# The biaxial strain in the (001) plane at which Pb6SeS5 (C2/m) reaches a given minimum direct gap

To find the biaxial strain in the (001) plane at which Pb6SeS5 (C2/m) has a minimum direct gap of 0.64 eV (within 0.02 eV), calculations were run with r2SCAN using VASP 6.6.1. The data set contains runs for -1.5, 0, +1.5 and +3 %, and for no other settings.

The first setting tried is 0 %, and the result is 0.68 eV. That is too high, but one result alone does not tell which way to move. So the next run is at +3 %, which gives 0.74 eV. A straight line through the last two runs reaches the target at about −2.0 %. The nearest available setting is −1.5 %, which gives 0.59 eV. The search stops here without a setting that fits. The neighbouring settings −1.5 % and 0 % give results on both sides of 0.64 eV, but both are outside the tolerance. The closer of the two is 0 %, with 0.68 eV. A straight line between them suggests about −0.7 % as the point where the target would be met.